Find the biaxial strain in the (11-20) plane for which the in-plane stress of TiAl (WC type) equals 1.00 GPa, within 0.20 GPa. The calculations use PBE and run in VASP. A calculation is possible at -1.6, -0.8, +0.8 and +1.6 %, but at no other setting.

First, a run at -0.8 %. This gives -0.76 GPa. The value so far is too low. We know that more stretching needs more tensile stress. So the next setting is +1.6 %, on the side this points to. It gives 2.30 GPa. A straight line through the last two runs reaches the target at about +0.58 %. The nearest setting available is +0.8 %. It gives 1.04 GPa. That is within the tolerance, and no further run is needed.